### The minimum direct gap of NaN3 (R-3m) as a function of the pressure

At which pressure does the minimum direct gap of NaN3 (R-3m) reach 5.456 eV, within 0.020 eV? We answer this with mBJ calculations in VASP 6.6.1. The geometries were taken from an earlier relaxation carried out with r2SCAN. Runs are only possible at the following settings: 0, 2.5, 5, 7.5 and 10 GPa.

The first run, at 0 GPa, gives 5.710 eV. Next came 5 GPa, which gave 5.461 eV. It was chosen because the first run, made at the outermost setting, had produced a value that was too high, leaving only the settings on one side. The result falls within the tolerance, which completes the search in two runs.